Which of 9 crystals of four elements has an effective hole mass of 1.2 mₑ, within 0.1 mₑ? Each candidate is calculated in turn. The calculations use PBE in the unnamed code.

Earlier calculations supply the minimum direct gap. The table gives it for every candidate.

| candidate | minimum direct gap (eV) |
|---|---|
| AlBPN (P3m1) | 1.290 |
| Ti2GaNi2P (R3m) | 0.498 |
| ZnBeTeSe (P3m1) | 1.308 |
| BaSrZr2O6 (Cmmm) | 3.399 |
| Si4GeSnN8 (Pm) | 2.726 |
| MgZnSi4O10 (Amm2) | 4.292 |
| K2ZnSiSe4 (I-4) | 2.210 |
| Li2CdSiTe4 (I-4) | 1.735 |
| MgZn3Cd2O6 (P31m) | 0.692 |

Among crystals of four elements, a larger minimum direct gap mostly goes with a larger effective hole mass. Earlier results show this. The choice of candidate follows from it.

1. A first calculation for Ti2GaNi2P gives 0.9 mₑ.
2. The result is below the target. So a crystal with a larger minimum direct gap comes next: MgZn3Cd2O6, at 0.692 eV. It yields 0.4 mₑ.
3. Against the rule of thumb, MgZn3Cd2O6 moved the value away from the target. The minimum direct gap does not settle everything. The search carries on. Since the result falls short of the target, the next candidate should have a larger minimum direct gap. Li2CdSiTe4 is chosen (1.735 eV), and 0.4 mₑ is obtained.
4. Too low. The next pick is BaSrZr2O6, whose minimum direct gap is larger, at 3.399 eV. The result is 1.3 mₑ.

It matches the target of 1.2 mₑ. The search stops after four runs.